Search over biaxial strain in the (001) plane for BaSiO3 (Amm2). Target strain normal to the plane: 0.86 % ± 0.10 %. Method MACE-MPA-0, program MACE. The grid of settings is fixed at -2, -1, +1 and +2 %, so every run has to use one of these.

The starting run, at -1 %, yields 0.59 %.

As a crystal that is stretched in a plane usually gets thinner across it, a value that is too low calls for a step toward -2 %. That run gives 1.25 %.

Result of the search: no setting fits. The neighbours -2 % and -1 % bracket 0.86 %, but both lie outside the tolerance. Closest is -1 % with 0.59 %. A straight line through both results crosses 0.86 % at roughly -1.4 %.